Goal: among 13 crystals that contain gallium, find one with a formation energy of −0.489 eV/atom within 0.020 eV/atom. Each candidate is calculated in turn with PET-MAD-S 1.6 using UPET 0.3.1. Each candidate's mean atomic mass is known in advance and listed below.

```
candidate,mean atomic mass (u)
Al3Ga3SbAs3P2 (Cm),58.2
Ga4SbP3 (P-43m),61.7
GaInSbP (I2_12_12_1),84.3
NaGaTe2 (I4/mcm),87.0
Ga3As2P (P3m1),65.0
LaGa3Pd (I-4m2),90.9
Nb3Ga2 (P4/mbm),83.6
AlGa2InS6 (R3),47.4
GaCuTe2 (I4/mcm),97.1
YSc4GaN6 (Cmmm),35.2
GaIn3Sb3As (Pmm2),106.8
AlGaIn2As4 (Cm),78.3
LaGa3Cu (I-4m2),82.3
```

For crystals that contain gallium, a higher mean atomic mass has mostly gone with a higher formation energy in earlier results. The choice is guided by that.

For AlGaIn2As4, the first candidate, the formation energy is −0.439 eV/atom. That is too high, so a crystal with a lower mean atomic mass is next: Ga3As2P, whose mean atomic mass is 65.0 u. It gives −0.462 eV/atom. From the last two results, a straight line points to a mean atomic mass near 49.4 u. Running AlGa2InS6, at 47.4 u, gives −0.811 eV/atom. Drawing a straight line through the last two points suggests a mean atomic mass of roughly 63.6 u, so Ga4SbP3 (61.7 u) is next. It gives −0.384 eV/atom. Linear estimate: a mean atomic mass near 58.2 u. The closest remaining candidate is Al3Ga3SbAs3P2 at 58.2 u, which yields −0.479 eV/atom. That matches the target of −0.489 eV/atom, so this is the crystal the search was looking for. Total: five runs.